**Searching films that contain fluorine for a given ionisation energy**

The workflow calculates the ionisation energy of 16 films that contain fluorine, one at a time. It stops when a result lies within 0.2 eV of 5.1 eV. The calculations use PBE in GPAW 26.7.0.

The following table lists the band gap of each candidate. These values come from earlier calculations.

\begin{tabular}{lrrr}
\hline
candidate & crystal structure & film & band gap (eV) \\
\hline
Mg3Br4F2(100) & I4/mmm & 3.9 Å & 2.461 \\
K3Ag2F5(001) & – & 14 Å, Ag at the surface & 1.684 \\
YTeF(100) & P4/nmm & 8.1 Å & 1.358 \\
HfNF(001) & P-1 & 5.3 Å & 2.189 \\
SrAgSeF(100) & P4/nmm & 8.4 Å & 0.766 \\
YF3(010) & Pnma & 10.4 Å & 7.177 \\
Ca2HF3(111) & – & 13 Å, H at the surface & 4.574 \\
Sr4BrN2F(11-20) & – & 8 Å, Br at the surface & 0.753 \\
CaIF(11-20) & P6\_3/mmc & 5.5 Å & 3.853 \\
NaF(001) & rock salt & 4.7 Å & 5.500 \\
BaSnF6(11-20) & R-3 & 3.8 Å & 5.537 \\
BaZnPF(100) & P4/nmm & 4.2 Å & 1.216 \\
SrCa2F6(110) & Immm & 13.0 Å & 6.483 \\
Sr4N2ClF(11-20) & – & 8 Å, Cl at the surface & 0.711 \\
Cd3Br4F2(100) & I4/mmm & 12.2 Å & 1.763 \\
Cs2ScInF6(110) & Fm-3m & 6.7 Å & 4.221 \\
\hline
\end{tabular}

The choice of candidates is guided by earlier results for films that contain fluorine. In these, the ionisation energy is mostly higher when the band gap is larger.

1. The first calculation is for Cs2ScInF6(110). The ionisation energy is 5.7 eV.
2. The value exceeds the target. A crystal with a smaller band gap is chosen next: CaIF(11-20), at 3.853 eV. It gives 5.9 eV.
3. For CaIF(11-20), the value went the wrong way. The band gap alone does not determine the result. The search goes on. Since the value is too high, the next crystal needs a smaller band gap. Mg3Br4F2(100) has a band gap of 2.461 eV. Its calculated value is 6.8 eV.
4. The result for Mg3Br4F2(100) moved away from the target, against the rule of thumb. So the band gap is not all that counts. The search continues. Since the value is too high, the next crystal needs a smaller band gap. Sr4BrN2F(11-20) has a band gap of 0.753 eV. Its calculated value is 2.8 eV.
5. From the two latest results, a linear estimate puts the target at a band gap of 1.735 eV. The next candidate is Cd3Br4F2(100), whose band gap is 1.763 eV. The calculation gives 7.0 eV.
6. The linear estimate through the last two points is a band gap of about 1.306 eV. No remaining candidate matches it exactly. YTeF(100) is nearest, at 1.358 eV, and gives 4.9 eV.

Its result matches the target of 5.1 eV within the tolerance. This crystal is the one sought.